## Finding the wanted band gap among crystals of space group P-4m2

Using SCAN+rVV10 in VASP 6.6.1, we calculate the band gap of 13 crystals of space group P-4m2 one at a time until one lies within 0.100 eV of 0.443 eV.

The table below lists the formation energy of each candidate from earlier calculations.

<table>
<tr><th>candidate</th><th>formation energy (eV/atom)</th></tr>
<tr><td>GaBN2</td><td>−0.7091</td></tr>
<tr><td>Al3CuP2S2</td><td>−0.8622</td></tr>
<tr><td>Al3AsP2</td><td>−0.6815</td></tr>
<tr><td>Pb2SeS</td><td>−0.3171</td></tr>
<tr><td>In3AgSb2Te2</td><td>−0.2026</td></tr>
<tr><td>LiIn3Sb2Te2</td><td>−0.4141</td></tr>
<tr><td>In2BiP</td><td>−0.0987</td></tr>
<tr><td>KIn3Sb2Te2</td><td>−0.3931</td></tr>
<tr><td>MgZn3Se4</td><td>−0.9192</td></tr>
<tr><td>Al3CuP2Se2</td><td>−0.7207</td></tr>
<tr><td>Zn3HgSe4</td><td>−0.6030</td></tr>
<tr><td>Al3CuP2Te2</td><td>−0.5126</td></tr>
<tr><td>Be2SeS</td><td>−1.1075</td></tr>
</table>

For crystals of space group P-4m2, earlier results link a higher formation energy to a smaller band gap in most cases. The choice of candidates follows this rule.

The search begins with Be2SeS, which gives 2.910 eV. Since the value is above the target, the next choice is Al3CuP2Te2, whose formation energy is higher at −0.5126 eV/atom. The result is 0.773 eV. A straight line through the last two results puts the target at a formation energy of about −0.4207 eV/atom. Of those left, LiIn3Sb2Te2 comes nearest (−0.4141 eV/atom), and it gives 0.383 eV. The search ends with this crystal, which meets the target after three runs.